Calculations with PBE, run in the unnamed plane-wave code, can tell us at which pressure the maximum zone-centre phonon frequency without LO shift of CaRh2 (cubic Laves) comes to 285.9 cm⁻¹, within a tolerance of 2.0 cm⁻¹. The calculations can only be carried out at a fixed set of settings, namely 0, 2.5, 5, 7.5 and 10 GPa.

We begin at 2.5 GPa, which gives 263.4 cm⁻¹.

That is too low, and a single run does not show which way to move, so a second run is made at 5 GPa. It gives 275.3 cm⁻¹.

The last two points, joined by a straight line, suggest about 7.2 GPa. So the next run is at 7.5 GPa, the nearest setting, with a result of 286.4 cm⁻¹.

The value now falls within the accepted range around the target, so the search is complete after three runs.